The biaxial strain in the (0001) plane at which W2Te2SeS (P3m1) reaches a target minimum direct gap

I looked for the biaxial strain in the (0001) plane at which the minimum direct gap of W2Te2SeS (P3m1) reaches 1.27 eV, within 0.04 eV, by calculating it with r2SCAN+D3(BJ) in VASP 6.6.1. Only -3, -1.5, 0 and +1.5 % can be used as settings.

A first run at 0 % results in 1.18 eV. The value is too low. Since one run alone does not indicate the direction, I tried +1.5 % next and obtained 1.01 eV. The last step went in the wrong direction, so I moved to the other side, to -1.5 %. It gives 1.38 eV. The search ends without a setting inside the tolerance. Settings -1.5 % and 0 % are neighbours and bracket the target of 1.27 eV, yet both miss it. I report 0 % as the closest, giving 1.18 eV, and a linear interpolation between -1.5 % and 0 % places the target at roughly -0.7 %.